Among 9 films with (110) faces, one with an ionisation energy of 5.21 eV within 0.06 eV is sought. Candidates are calculated one after another using PBE in CP2K 2026.2. Each candidate's band gap has been determined in earlier calculations. The values are as follows.

```
candidate     crystal structure                    film  band gap (eV)
ZnTe(110)                     –  9 Å, Te at the surface            1.7
LiInTe2(110)              I-42d                   4.6 Å            1.7
AgInTe2(110)              I-42d                   6.8 Å            1.2
ZnSe(110)           zinc blende                   8.1 Å            1.8
PbS(110)              rock salt                   8.5 Å            1.4
SiGe(110)           zinc blende        21.8 Å, H-capped            0.8
LiAgCl2(110)                  –  7 Å, Ag at the surface            2.0
BP(110)             zinc blende                   9.5 Å            0.6
LiCl(110)                     –  7 Å, Li at the surface            5.2
```

Earlier results for films with (110) faces show that those with a larger band gap mostly have a higher ionisation energy. This trend guides the choice of candidates.

The search begins with ZnSe(110), whose ionisation energy comes out as 5.79 eV. This is too high, so a crystal with a smaller band gap is taken next: SiGe(110), whose band gap is 0.8 eV. It gives 4.44 eV. A linear estimate from the last two results puts the target near a band gap of 1.4 eV. The nearest remaining candidate is PbS(110), at 1.4 eV, which yields 4.60 eV. This is too low, so a crystal with a larger band gap is taken next: ZnTe(110), whose band gap is 1.7 eV. It gives 5.21 eV. This crystal thus meets the target of 5.21 eV within the tolerance and ends the search after four runs.